A search among germanium-doped crystals for a given maximum gap near the Fermi level

The search covers 13 germanium-doped crystals. The goal is a maximum gap near the Fermi level of 1.044 eV, within 0.080 eV. Each candidate is calculated in turn with LDA in CP2K 2026.2. The table below gives the distance to the site's neighbours of each candidate, taken from earlier calculations.

| candidate | crystal structure | defect | mean distance to neighbours (Å) |
|---|---|---|---|
| Al5AsP4 | R3m | Ge-doped, cell of 30 atoms | 2.412 |
| Al4Sb2AsP | R3m | Ge-doped, cell of 32 atoms | 2.437 |
| Al2GaBP4 | Pmm2 | Ge-doped, cell of 32 atoms | 2.407 |
| SiS2 | CdI2 type | Ge-doped, cell of 27 atoms | 2.358 |
| Al2InAs3 | C222 | Ge-doped, cell of 24 atoms | 2.480 |
| GaS | P6_3/mmc | Ge-doped, −2.25% biaxial strain in the (0001) plane, cell of 32 atoms | 2.388 |
| ZnSiAsP | Cc | Ge-doped, cell of 32 atoms | 2.354 |
| P3N5 | Imm2 | Ge-doped, cell of 32 atoms | 1.771 |
| Al5InSb6 | Pm | Ge-doped, cell of 24 atoms | 2.466 |
| SnSe2O6 | Pa-3 | Ge-doped, cell of 36 atoms | 1.873 |
| Si4SnC5 | P3m1 | Ge-doped, cell of 40 atoms | 1.923 |
| Sn2SeS3 | P3m1 | Ge-doped, cell of 24 atoms | 2.504 |
| GaSe | R3m | Ge-doped, cell of 28 atoms | 2.514 |

Among germanium-doped crystals, those with a larger distance to the site's neighbours mostly have a smaller maximum gap near the Fermi level. Earlier results show this. The search uses it. First comes Ge-doped Si4SnC5, with a maximum gap near the Fermi level of 1.214 eV. The result lies above the target. Next is Ge-doped SiS2, with a larger distance to the site's neighbours of 2.358 Å. It gives 1.053 eV. This crystal meets the target of 1.044 eV. The search stops here.